At which biaxial strain in the (010) plane does the volume per atom of WMo7N8 (Cm) come to 10.543 Å³? We accept results within 0.040 Å³. The calculations use PBE in VASP 6.6.1. The runs are limited to -3, -1.5, 0, +1.5 and +3 %.

At +1.5 %, the first run gives 10.364 Å³. It is known that stretching a crystal usually gives it more volume. The current value is too low, so the next setting was +3 %. This run gave 10.566 Å³. With +3 % we get 10.566 Å³, which meets the target. The search is finished after two runs.